We look for a crystal among 15 crystals of space group R3m with a minimum direct gap of 3.17 eV. A result within 0.10 eV counts. Each candidate is calculated on its own with PW91 in SIESTA 5.4.2. The crystal structures were relaxed with PBEsol before these calculations.

For each candidate, the mean atomic mass is known in advance. The values are listed here.

```json
[
  {"candidate": "K4ZnAsP", "mean atomic mass (u)": 46.81},
  {"candidate": "ScZnInO4", "mean atomic mass (u)": 41.31},
  {"candidate": "Y2Sc2InN5", "mean atomic mass (u)": 45.26},
  {"candidate": "SiC", "mean atomic mass (u)": 20.05},
  {"candidate": "ScZnAlO4", "mean atomic mass (u)": 28.76},
  {"candidate": "K2TaNbO6", "mean atomic mass (u)": 44.80},
  {"candidate": "Cd5SeS4", "mean atomic mass (u)": 76.93},
  {"candidate": "Pb5Te2Se2S", "mean atomic mass (u)": 148.12},
  {"candidate": "Sc2AlGaN4", "mean atomic mass (u)": 30.33},
  {"candidate": "Sc2O3", "mean atomic mass (u)": 27.58},
  {"candidate": "Al8C4S3O", "mean atomic mass (u)": 23.50},
  {"candidate": "Sc2AlInN4", "mean atomic mass (u)": 35.97},
  {"candidate": "CsLiTaNbO6", "mean atomic mass (u)": 50.97},
  {"candidate": "Si4GeC5", "mean atomic mass (u)": 24.50},
  {"candidate": "Sn4SeS7", "mean atomic mass (u)": 64.85}
]
```

Earlier results for crystals of space group R3m show a trend. Those with a higher mean atomic mass mostly have a smaller minimum direct gap. I used this to choose the next candidate. We start with K4ZnAsP. The result is 1.06 eV. That value is too low. We move to a lower mean atomic mass and take SiC, whose mean atomic mass is 20.05 u. The result is 3.21 eV. It meets the target within the tolerance. The search needed two runs to find this crystal.